Among 9 crystals that contain phosphorus, we look for a mean nearest-neighbour distance of 2.5242 Å within 0.0100 Å, calculating one candidate after another with PBEsol in the unnamed code. We start from the mean atomic mass of each candidate, already available and shown below.

| candidate | structure | mean atomic mass (u) |
|---|---|---|
| Al5In3P8 | Cm | 45.45 |
| Al2GaIn2B3P8 | Pm | 39.60 |
| Al3GaInBP6 | Cm | 38.51 |
| Au2GeSbP | Amm2 | 123.86 |
| AgSi2P3 | Imm2 | 42.83 |
| Al2In4As5P | P3m1 | 76.57 |
| Na4TiP2O9 | Cmme | 21.61 |
| GaIn3P4 | Pm | 67.26 |
| ScBAsP | R3m | 40.42 |

Candidates are chosen using a trend seen in earlier results for crystals that contain phosphorus. Those with a higher mean atomic mass mostly show a larger mean nearest-neighbour distance.

1. The first candidate is Al5In3P8, and its mean nearest-neighbour distance comes out as 2.3938 Å.
2. Too low. The next choice is GaIn3P4, whose mean atomic mass of 67.26 u is higher, and its result is 2.4516 Å.
3. Since the value is below the target, we turn to Al2In4As5P, with a higher mean atomic mass of 76.57 u. It returns 2.5190 Å.

This is within the tolerance, so this crystal is the one sought.